Using MACE-MPA-0+D3(BJ) in MACE 0.3.16, we calculate the surface energy of 15 films that contain magnesium one by one until a value of 1.350 J/m², within 0.040 J/m², is found.

Earlier calculations give the mean nearest-neighbour distance for every candidate, as listed in the following table.

| candidate | crystal structure | film | mean nearest-neighbour distance (Å) |
|---|---|---|---|
| MgCdTe2(11-20) | P3m1 | 7.0 Å | 2.769 |
| Mg2ZnCdO4(11-20) | P3m1 | 6.7 Å | 1.962 |
| MgZn3O4(010) | Cm | 4.9 Å | 1.923 |
| MgO(11-20) | wurtzite | 5.0 Å | 1.936 |
| MgZnSeS(11-20) | P3m1 | 10.1 Å | 2.380 |
| MgSiSb2(010) | Pna2_1 | 9.0 Å | 2.623 |
| MgZn5O6(10-10) | P31m | 14.6 Å | 1.960 |
| MgGeO3(100) | C2/m | 18.5 Å | 1.820 |
| Sr2MgB2O6(100) | C2/m | 4.0 Å | 1.656 |
| Mg2Ge3O8(100) | C2/m | 14.6 Å | 1.903 |
| MgTiO3(11-20) | R3c | 5.1 Å | 1.871 |
| MgTe(11-20) | wurtzite | 20.5 Å | 2.759 |
| MgZnCdO3(11-20) | P3m1 | 10.1 Å | 1.983 |
| MgZnO2(11-20) | P3m1 | 8.2 Å | 1.940 |
| Mg3CdO4(010) | Cm | 5.1 Å | 1.966 |

For films that contain magnesium, earlier results indicate that the surface energy is mostly lower where the mean nearest-neighbour distance is larger. This trend guides the search. As the first candidate, MgTe(11-20) has a surface energy of 0.455 J/m². The value is too low. We therefore turn to MgZnCdO3(11-20), whose mean nearest-neighbour distance is smaller at 1.983 Å, and obtain 1.139 J/m². Linear estimation from the last two results points to a mean nearest-neighbour distance of about 1.744 Å. We take MgGeO3(100), whose mean nearest-neighbour distance of 1.820 Å is the closest available, and obtain 0.587 J/m². Contrary to the rule of thumb, MgGeO3(100) moved the result away from the target. The mean nearest-neighbour distance thus does not determine the outcome alone, and the search goes on. Since the result falls short of the target, the next candidate has a smaller mean nearest-neighbour distance. This is Sr2MgB2O6(100) (1.656 Å), which gives 1.312 J/m². It is the crystal that was looked for, and the search ends here.